This search asks which of 11 crystals of the NiAs type reaches a maximum zone-centre phonon frequency without LO shift of 397.89 cm⁻¹, within 9.00 cm⁻¹. We use r2SCAN in VASP and calculate one candidate at a time. The table below lists the mean nearest-neighbour distance for each candidate, taken from earlier calculations.

<table>
<tr><th>candidate</th><th>mean nearest-neighbour distance (Å)</th></tr>
<tr><td>MgTe</td><td>2.9722</td></tr>
<tr><td>VS</td><td>2.3815</td></tr>
<tr><td>CoB</td><td>1.9631</td></tr>
<tr><td>SnSe</td><td>3.0343</td></tr>
<tr><td>NbTe</td><td>2.7863</td></tr>
<tr><td>PtSb</td><td>2.7724</td></tr>
<tr><td>PdTe</td><td>2.8099</td></tr>
<tr><td>TiBi</td><td>2.8855</td></tr>
<tr><td>TaS</td><td>2.5163</td></tr>
<tr><td>CoSn</td><td>2.5764</td></tr>
<tr><td>ZrTe</td><td>2.9315</td></tr>
</table>

To choose among the candidates, we relied on a trend seen in earlier results for crystals of the NiAs type: a larger mean nearest-neighbour distance mostly goes with a lower maximum zone-centre phonon frequency without LO shift.

1. The calculation for PtSb, the first candidate, gives 178.56 cm⁻¹.
2. That is too low. The next candidate should have a smaller mean nearest-neighbour distance, so we choose VS, with 2.3815 Å, and obtain 398.79 cm⁻¹.

This crystal fulfils the target of 397.89 cm⁻¹. It is the one we were looking for, found after two runs.